**Selection of a candidate from films that contain rubidium on the basis of ionisation energy**

We sought, among 15 films that contain rubidium, a crystal with an ionisation energy of 7.361 eV, within 0.200 eV. The ionisation energy was calculated for one candidate at a time with PBEsol in VASP 6.6.1. The table below gives the band gap of each candidate, taken from earlier calculations.

<table>
<tr><th>candidate</th><th>crystal structure</th><th>film</th><th>band gap (eV)</th></tr>
<tr><td>Rb2IBr(110)</td><td>P4/mmm</td><td>10.6 Å</td><td>4.03</td></tr>
<tr><td>RbReO4(001)</td><td>I4_1/a</td><td>6.5 Å</td><td>4.30</td></tr>
<tr><td>RbO(010)</td><td>Immm</td><td>11.9 Å</td><td>1.18</td></tr>
<tr><td>RbInS2(110)</td><td>I-42d</td><td>10.4 Å</td><td>2.07</td></tr>
<tr><td>Rb3Sb(0001)</td><td>P6_3/mmc</td><td>5.6 Å</td><td>0.35</td></tr>
<tr><td>RbK2Cl3(110)</td><td>I4/mmm</td><td>9.5 Å</td><td>4.90</td></tr>
<tr><td>RbAuS(100)</td><td>Cmcm</td><td>13.2 Å</td><td>1.85</td></tr>
<tr><td>RbSn3(0001)</td><td>P6_3/mmc</td><td>10.7 Å</td><td>0.26</td></tr>
<tr><td>Rb2K3Bi5S10(11-20)</td><td>–</td><td>10 Å, Rb at the surface</td><td>1.22</td></tr>
<tr><td>Rb2Se3(110)</td><td>Cmc2_1</td><td>12.5 Å</td><td>0.93</td></tr>
<tr><td>Rb2NiF6(110)</td><td>Fm-3m</td><td>8.9 Å</td><td>1.39</td></tr>
<tr><td>RbBSe3(010)</td><td>P2_1/c</td><td>6.1 Å</td><td>1.83</td></tr>
<tr><td>RbF(001)</td><td>rock salt</td><td>14.0 Å</td><td>5.03</td></tr>
<tr><td>RbLiS(100)</td><td>P4/nmm</td><td>6.5 Å</td><td>2.02</td></tr>
<tr><td>CsRb2K3Br6(11-20)</td><td>–</td><td>7 Å, Rb at the surface</td><td>3.89</td></tr>
</table>

Previous results for films that contain rubidium show a general tendency for the ionisation energy to be higher when the band gap is larger, and candidates were chosen with this in mind. We began with Rb2Se3(110), obtaining an ionisation energy of 3.947 eV. This is too low, so a crystal with a larger band gap was chosen next: RbReO4(001), with a band gap of 4.30 eV. It gives 7.446 eV. The calculation for RbReO4(001) yields 7.446 eV, satisfying the target. This concluded the search after two runs.